## The mean nearest-neighbour distance of crystals of space group P4/mmm that contain antimony: locating a target value

Which crystal has a mean nearest-neighbour distance of 2.94 Å, within 0.04 Å? There are 9 crystals of space group P4/mmm that contain antimony to choose from. We calculate the mean nearest-neighbour distance for one at a time, with PET-OMat-S in UPET. The table lists the known mean atomic mass of each candidate.

| candidate | mean atomic mass (u) |
|---|---|
| ScPb2SbO6 | 67.71 |
| BaTi2Sb2S | 84.77 |
| La2BiSb | 152.14 |
| InCu2Sb | 90.92 |
| GaInSb2 | 107.02 |
| SbAs | 98.34 |
| GaInSbN | 80.08 |
| Ca2ScSbO6 | 34.29 |
| NaSb | 72.38 |

Earlier results for crystals of space group P4/mmm that contain antimony show that those with a higher mean atomic mass mostly have a larger mean nearest-neighbour distance. We use this to choose the next candidate. For GaInSbN, the first candidate, we get 2.58 Å. The result lies below the target. So we turn to GaInSb2, which has a higher mean atomic mass of 107.02 u. Its value is 2.99 Å. The last two results define a straight line. On it, the target falls at a mean atomic mass of about 103.73 u. SbAs comes closest, with 98.34 u, and gives 2.92 Å. This matches the target of 2.94 Å, so this crystal is the answer.